This search looks for the biaxial strain in the (0001) plane that brings the mean nearest-neighbour distance of Al2AsP (R-3m) to 2.5688 Å within 0.0020 Å. All runs use PBE in the unnamed code. At present, the calculations can be carried out at -1, 0, +1 and +2 % only.

The first run, at −1 %, gives 2.5563 Å. Our value at this stage is too low, and stretching a crystal usually moves its atoms apart. The next setting is therefore 0 %, with a result of 2.5680 Å. That is close enough to 2.5688 Å, and the search stops after two runs.